Among 10 crystals that contain nitrogen, one with a band gap within 0.100 eV of 3.886 eV is sought. Calculations are performed with r2SCAN in VASP 6.6.1 for a single candidate at a time. The geometries were taken from an earlier relaxation with PBE. The candidates are listed below together with their mean atomic mass, which is known beforehand.

| candidate | mean atomic mass (u) |
|---|---|
| Mg2SiSnN4 (I-4) | 31.43 |
| InBPN (R3m) | 42.65 |
| Hf3N2 (R3m) | 112.70 |
| Sc3AlN4 (Pmmm) | 27.23 |
| Al3PN2 (P3m1) | 23.32 |
| ZrCrCN (R3m) | 42.31 |
| Ga3AlN4 (Cm) | 36.52 |
| Al6Ga2P7N (Cm) | 33.26 |
| Si3N4 (Fd-3m) | 20.04 |
| Ta2Cr3CN4 (P3m1) | 58.59 |

For crystals that contain nitrogen, earlier results indicate that the band gap is mostly smaller where the mean atomic mass is higher. This trend is used to choose the next candidate.

The first calculation, for Al6Ga2P7N, gives 0.935 eV. This is too low, so a crystal with a lower mean atomic mass is taken next. The choice is Si3N4, with a mean atomic mass of 20.04 u, and it gives 3.927 eV. This result matches the target within the tolerance, so the crystal is the one being looked for. The search required two runs.